The search covers 9 crystals that contain indium. Target: a transverse speed of sound of 2.06 km/s, within 0.08 km/s. Each candidate is calculated in turn, with SevenNet-0 in SevenNet. Earlier calculations supply the volume per atom for each candidate. The table below gives them.

```
candidate	volume per atom (Å³)
AlInCu (half-Heusler)	18.91
AlGa3InN5 (Imm2)	12.28
InAuTeSe (R3m)	31.42
La2AlInO6 (R-3)	12.80
Y3InPN3 (P4/mmm)	16.82
ScInSe2 (R3m)	26.29
Al3InSbAs3 (Ima2)	26.49
In2Ni3Ag (I4mm)	16.32
In2AsP (P-4m2)	27.74
```

Among crystals that contain indium, a larger volume per atom mostly goes with a lower transverse speed of sound. Earlier results show this. The choice of candidate follows it.

Al3InSbAs3 is calculated first. It gives 2.32 km/s.

The result is too high. Next is In2AsP, with a larger volume per atom (27.74 Å³). It gives 2.10 km/s.

This crystal meets the target of 2.06 km/s. The search stops.